The question here is at which biaxial strain in the (001) plane the density of Sr2ZrHfO6 (P4/mcc) reaches 6.47 g/cm³, within 0.01 g/cm³. Calculations with PBE in VASP are used to answer it. Runs are possible at -0.75, 0, +0.75 and +1.5 % and at no other setting.

We start at 0 %, which gives 6.39 g/cm³. The value so far is too low. Since stretching a crystal usually lowers its density, the next run moves to -0.75 %, which gives 6.46 g/cm³. This is within the tolerance, so the search ends here after two runs.